### Looking through crystals that contain boron for a set value of shear modulus

Using PET-OMAD-S in UPET 0.3.1, we go through 14 crystals that contain boron one at a time, looking for a shear modulus of 70.25 GPa within 6.00 GPa. Here is the formation energy for each candidate, taken from earlier calculations.

<table>
<tr><th>candidate</th><th>formation energy (eV/atom)</th></tr>
<tr><td>Ta2NbB6 (R-3m)</td><td>-0.7458</td></tr>
<tr><td>GaB4P2N3 (R3m)</td><td>-0.4235</td></tr>
<tr><td>InBP2 (R3m)</td><td>0.1250</td></tr>
<tr><td>YVB4 (Pmmm)</td><td>-0.6304</td></tr>
<tr><td>Sc3AlBN5 (Cm)</td><td>-1.4326</td></tr>
<tr><td>In2B2Sb3P (P3m1)</td><td>0.2755</td></tr>
<tr><td>GaCuBTe4 (I-4)</td><td>0.0153</td></tr>
<tr><td>In3BSb4 (P-43m)</td><td>0.1467</td></tr>
<tr><td>AlBP2 (R3m)</td><td>-0.2188</td></tr>
<tr><td>Al2InBSb4 (P3m1)</td><td>0.1811</td></tr>
<tr><td>HfVB2 (Pmn2_1)</td><td>-0.7546</td></tr>
<tr><td>Al2BAs3 (P3m1)</td><td>-0.0991</td></tr>
<tr><td>B2PN (Pmn2_1)</td><td>-0.4315</td></tr>
<tr><td>InBP2 (P3m1)</td><td>0.1285</td></tr>
</table>

We can use a trend from earlier results. For crystals that contain boron, the shear modulus is mostly lower where the formation energy is higher.

1. Starting with GaCuBTe4, we get 18.13 GPa.
2. Too low, so we move to a lower formation energy and try B2PN (-0.4315 eV/atom), which gives 182.48 GPa.
3. A straight line through the last two results puts the target at a formation energy of about -0.1264 eV/atom. Of those left, Al2BAs3 comes nearest (-0.0991 eV/atom), and it gives 43.33 GPa.
4. Going by a straight line through the last two points, a formation energy of about -0.1634 eV/atom should hit the target. The nearest candidate left is AlBP2 (-0.2188 eV/atom), giving 63.34 GPa.
5. By a linear estimate, the target should sit at a formation energy near -0.2601 eV/atom. So we try GaB4P2N3, whose formation energy of -0.4235 eV/atom is closest, and obtain 126.15 GPa.

Let's close this search. Our rule and the runs so far tell us the right crystal should sit between -0.4235 eV/atom and -0.2188 eV/atom in formation energy. There is no remaining candidate in that interval. Of everything we computed, AlBP2 came closest, with 63.34 GPa.